## Adjusting the biaxial strain in the (001) plane to reach a target minimum direct gap in Mg4ZrN4 (P-43m)

Here we search for the biaxial strain in the (001) plane that gives Mg4ZrN4 (P-43m) a minimum direct gap of 2.750 eV, to within 0.010 eV. The calculations are done with TPSS, using VASP 6.6.1. Before these calculations, the crystal structures had been relaxed with PBE. Before we look for an answer, keep in mind that calculations can only be run at a fixed set of settings, namely 0, +0.5, +1 and +1.5 %.

The first run, at 0 %, gives 2.775 eV. A value that is too high at an extreme setting narrows the search a good deal: only the settings on one side are left. Following this, we move on to +1 %. The calculation gives 2.671 eV. The results at 0 % and +1 % lie on either side of the target. A setting between them, +0.5 %, is the natural next choice. It gives 2.723 eV. The search stops here with no match. A straight line between the results for 0 % and +0.5 % reaches 2.750 eV at about +0.24 %, but those two neighbouring settings are the nearest we can use, and neither result is within the tolerance. The closer one is 0 %, at 2.775 eV.